**Searching crystals that contain hafnium for a specified formation energy**

Which of 13 crystals that contain hafnium has a formation energy of -0.822 eV/atom, within 0.100 eV/atom, is determined by calculating the formation energy of one candidate at a time with PBEsol in VASP. For each candidate, the mean nearest-neighbour distance from earlier calculations is given in the following table.

| candidate | structure | mean nearest-neighbour distance (Å) |
|---|---|---|
| ZrHfTi2Si6Ge2 | C2 | 2.60 |
| HfMoS5 | Pmn2_1 | 2.31 |
| HfNb5CN5 | P4mm | 2.17 |
| HfSnO4 | Pmmm | 2.07 |
| ZrHfO4 | P2_1/c | 2.08 |
| Ca2ZrHfO6 | P4/mmm | 2.20 |
| HfAuSiP | P4/nmm | 2.65 |
| SrHfFe4Ge4 | C2/m | 2.44 |
| KLaHfNbO6 | F-43m | 2.17 |
| HfIr3 | Cu3Au type | 2.77 |
| Hf2Pb4Sb2O13 | Imm2 | 2.08 |
| Hf5Cd | P-62m | 3.08 |
| HfTaPt2Te8 | P2/m | 2.74 |

Earlier results show that for crystals that contain hafnium the formation energy is mostly higher when the mean nearest-neighbour distance is larger. The choice of candidates follows this trend.

1. The search begins with Ca2ZrHfO6, which gives -3.288 eV/atom.
2. Since the value falls short of the target, the search moves to a larger mean nearest-neighbour distance and takes HfIr3 (2.77 Å). Its result is -0.811 eV/atom.

This lies within the tolerance, which identifies this crystal as the one sought.